## The mean nearest-neighbour distance of Ga2SeS (P-6m2) as a function of strain along [1-100] under uniaxial stress: work so far

For Ga2SeS (P-6m2), the task is to tune the strain along [1-100] under uniaxial stress until the mean nearest-neighbour distance is 2.4007 Å, within 0.0008 Å. Each setting is calculated with PBE+D3(BJ) in GPAW 26.7.0. We can run the calculation at -2.4, -1.6, -0.8 and 0 %, but not at settings between these values.

Our first calculation was done at -0.8 %. It gives 2.4116 Å.

Our current value was too high. Physics helps here: stretching a crystal usually moves its atoms apart. That fixes the side of the next setting, -2.4 %, and the run there gave 2.4010 Å. That result falls inside the tolerance, and the search ends after two runs.